**Finding a crystal with a given surface energy among films that contain indium**

Exercise: which of 10 films that contain indium has a surface energy of 1.24 J/m², within 0.07 J/m²? The surface energy is calculated with PBE in Quantum ESPRESSO, one candidate at a time. Start with what is known. Earlier calculations give the following mean nearest-neighbour distances for the candidates.

\begin{tabular}{lrrr}
\hline
candidate & crystal structure & film & mean nearest-neighbour distance (Å) \\
\hline
In2Se3(100) & Imm2 & 6.2 Å & 2.5391 \\
ScInN2(010) & C2/m & 8.2 Å & 2.1861 \\
Ga2InAsP2(100) & Imm2 & 8.1 Å & 2.4157 \\
Al2GaInN4(100) & I-4 & 11.5 Å & 1.8980 \\
InTe(001) & rock salt & 6.3 Å & 3.0454 \\
GaInAsP(11-20) & R3m & 10.3 Å & 2.4871 \\
In2AsP(11-20) & R3m & 8.6 Å & 2.5831 \\
AlIn4As2P3(11-20) & R3m & 4.2 Å & 2.4825 \\
ScInO3(0001) & R-3 & 14.5 Å & 2.0790 \\
ScIn2N3(100) & Cmc2\_1 & 10.7 Å & 2.1008 \\
\hline
\end{tabular}

What do earlier results tell us? For films that contain indium, the surface energy is mostly lower when the mean nearest-neighbour distance is larger. We pick candidates with this in mind. The first candidate is AlIn4As2P3(11-20). Its surface energy comes out as 0.45 J/m². The result lies below the target. So we turn to ScIn2N3(100), which has a smaller mean nearest-neighbour distance of 2.1008 Å. Its value is 1.28 J/m². This crystal is the one we were looking for.